At which strain along [100] under uniaxial stress does the transverse strain of Ti4Nb4Si5Ge3 (Pm) come to 0.614 %, within 0.060 %? Calculations with PBEsol in VASP 6.6.1 are used to answer this. Calculations are available only at the following settings: -1.5, -0.75, +0.75 and +1.5 %.

The search begins at +1.5 %, which gives -0.595 %.

As the result to date is too low, and because a crystal that is stretched in one direction usually shrinks across it, the search moves to +0.75 %. This gives -0.303 %.

A linear estimate based on the last two runs gives about -1.61 %. Taking the nearest available setting, -1.5 %, the result is 0.640 %.

That is close enough to 0.614 %, and no further runs are made. In total three runs were needed.